# Finding the right biaxial strain in the (001) plane for a chosen density in SnO2 (Pbcn)

We want the biaxial strain in the (001) plane at which SnO2 (Pbcn) has a density of 6.901 g/cm³, to within 0.010 g/cm³, and we find it with r2SCAN calculations in the unnamed code. Results can be obtained for 0, +0.8, +1.6 and +2.4 % and nothing in between.

The search opens at 0 %, with a result of 7.031 g/cm³.

The value so far is too high. Since stretching a crystal usually lowers its density, the next setting to try is +1.6 %, which gives 6.902 g/cm³.

That is within the tolerance, so the search ends here after two runs.